Problem: for Cu2GeSe3 (Imm2), which biaxial strain in the (010) plane brings the strain normal to the plane to 0.4 % within 0.1 %? Each trial is an HSE06 calculation in the unnamed code. We may compute the crystal at -1, -0.5, +0.5 and +1 % and at no other setting.

At +0.5 %, the first run gives -0.3 %. So far the result is too low, and a crystal that is stretched in a plane usually gets thinner across it. This points to -1 %, which gives 0.7 %.

A straight line through the last two runs reaches the target at about -0.55 %. The nearest available setting is -0.5 %, which gives 0.4 %. This lies within the tolerance, so the search ends after three runs.